For Ga8Se5S3 (P3m1), the pressure giving a band gap of 1.961 eV within 0.010 eV is searched for, using HSE06+D3 as implemented in VASP 6.6.1. The settings considered here are restricted to 0, 0.5, 1 and 2 GPa.

The search is begun at 0 GPa, where 2.064 eV is found. Since the result at the outermost setting already exceeded the target, only settings on one side were left. The calculation was then repeated with 1 GPa, which gave 1.965 eV. With this value, the target of 1.961 eV is met within the tolerance, so the search was ended after two runs.